Target volume per atom of NaLiAsPN4 (I-4): search over the strain along [001] under uniaxial stress

The strain along [001] under uniaxial stress is varied until the volume per atom of NaLiAsPN4 (I-4) lies within 0.006 Å³ of 10.995 Å³. The volume per atom is obtained with PET-OMAD-S in UPET. Only the settings -1.5, -0.75, 0, +0.75 and +1.5 % are available for calculation.

At 0 %, the first run yields 11.027 Å³. The search has so far given a value that is too high. We used the fact that stretching a crystal usually gives it more volume to choose the next setting. That setting is -0.75 %. The result is 10.995 Å³. This is within the tolerance. The search is complete.